# Screening crystals that contain zirconium by maximum zone-centre phonon frequency without LO shift

Using SevenNet-0 in SevenNet 0.13.0, I calculate the maximum zone-centre phonon frequency without LO shift of one candidate at a time until one of 11 crystals that contain zirconium reaches 640 cm⁻¹, within 20 cm⁻¹.

For every candidate I already know the mean atomic mass, as the following table shows.

\begin{tabular}{lrr}
\hline
candidate & structure & mean atomic mass (u) \\
\hline
ZrTa5Si3C3 & Cm & 93.02 \\
ZrTiGe2O6 & I4mm & 38.03 \\
ZrHf2Pb3O9 & P4/mmm & 80.92 \\
ZrTiNi2 & Heusler & 64.12 \\
Zr3CrN4 & Pm-3m & 47.71 \\
ZrHf2NbN4 & P4/mmm & 74.64 \\
ZrTiV2O8 & C222 & 30.75 \\
Sr2ZrRuO6 & I4/m & 46.35 \\
ZrHfSiGeO8 & Imm2 & 41.54 \\
Sr2ZrPbO6 & I4/m & 56.97 \\
Zr5HfAgAu2 & Fmm2 & 126.27 \\
\hline
\end{tabular}

Among crystals that contain zirconium, a higher mean atomic mass mostly goes with a lower maximum zone-centre phonon frequency without LO shift, as earlier results show. This tells me which candidate to try. First I calculate ZrHf2Pb3O9, which gives 741 cm⁻¹. Since the value is too high, I choose a crystal with a higher mean atomic mass, namely ZrTa5Si3C3 at 93.02 u. Its result is 630 cm⁻¹. This crystal meets the requirement, so no further candidates need to be checked.